Problem: which of 11 crystals of space group Fm-3m has an effective electron mass of 0.30 mₑ, within 0.02 mₑ? The effective electron mass is calculated with LDA in VASP, one candidate at a time. All structures come from an earlier relaxation with r2SCAN, a different method. Given data: the band gap of every candidate, taken from earlier calculations.

| candidate | band gap (eV) |
|---|---|
| K2TaNbO6 | 1.7 |
| Tl2SeBr6 | 1.5 |
| Ca2TaAlO6 | 3.5 |
| CsTlCl3 | 0.9 |
| Sr2HfSiO6 | 4.2 |
| BaSrTi2O6 | 1.7 |
| Ba2TaAlO6 | 3.6 |
| Ba2TaAsO6 | 2.3 |
| Ag2SeBr6 | 0.6 |
| Sr2HfGeO6 | 4.5 |
| ZrHfPb2O6 | 2.3 |

Guide for the choice: in earlier results for crystals of space group Fm-3m, the effective electron mass is mostly larger where the band gap is larger. First comes Ca2TaAlO6. Its effective electron mass is 0.72 mₑ. That is too high, so a crystal with a smaller band gap comes next: CsTlCl3, with a band gap of 0.9 eV. It gives 0.29 mₑ. Match found. The search is complete after two runs.